Goal: a net spin moment per atom of 1.386 μB, within 0.060 μB. Candidates: 12 films with (11-20) faces. Method: PBEsol in Quantum ESPRESSO, one candidate per run. The table below gives the mean nearest-neighbour distance for each candidate. The values come from earlier calculations.

```
candidate        crystal structure   film  mean nearest-neighbour distance (Å)
FeCu(11-20)                   R-3m  8.7 Å                               2.4226
FePt(11-20)                   R-3m  9.4 Å                               2.5693
NiCu(11-20)                   R-3m  7.4 Å                               2.3975
CoPd(11-20)                WC type  7.9 Å                               2.4202
TiCrSb2(11-20)               P-3m1  8.1 Å                               2.6800
NiPd(11-20)                   R-3m  4.0 Å                               2.4645
CrTe(11-20)              NiAs type  8.1 Å                               2.7136
MgNiO2(11-20)                 R-3m  7.4 Å                               1.9990
Co3Si2(11-20)                P-6m2  5.6 Å                               2.2790
NbVN2(11-20)                 P-6m2  7.1 Å                               2.0174
ZnCoSO(11-20)                 P3m1  5.2 Å                               1.9730
KMgNiIO6(11-20)               P312  5.2 Å                               1.9535
```

Earlier results for films with (11-20) faces show that a larger mean nearest-neighbour distance mostly goes with a larger net spin moment per atom. We use this to choose.

Start with Co3Si2(11-20). The result is 0.373 μB. Too low. Next is CrTe(11-20), whose mean nearest-neighbour distance is larger (2.7136 Å). The result is 1.887 μB. A straight line through the last two results puts the target at a mean nearest-neighbour distance of about 2.5698 Å. Of those left, FePt(11-20) comes nearest, with 2.5693 Å. It gives 1.637 μB. Draw a straight line through the last two results. It meets the target at a mean nearest-neighbour distance of about 2.4244 Å. So we try FeCu(11-20), whose mean nearest-neighbour distance is 2.4226 Å. It gives 1.346 μB. FeCu(11-20) meets the target with 1.346 μB.